Aim: find the biaxial strain in the (010) plane at which Fe2NiPt (Pmmm) has a Fermi velocity of 3.588 ×10⁵ m/s, within 0.040 ×10⁵ m/s, using PBEsol in VASP 6.6.1. We can run at 0, +1.5, +3 and +4.5 % only.

First run at +4.5 %: 3.197 ×10⁵ m/s. The opening run took the outermost setting and fell short of the target. This leaves a single direction open. Moving to +1.5 % gives 3.907 ×10⁵ m/s. Drawing a straight line through the last two results puts the target near +2.8 %. The closest available setting is +3 %, which gives 3.586 ×10⁵ m/s. The target, 3.588 ×10⁵ m/s, is reached within tolerance, so the search ends here after three runs.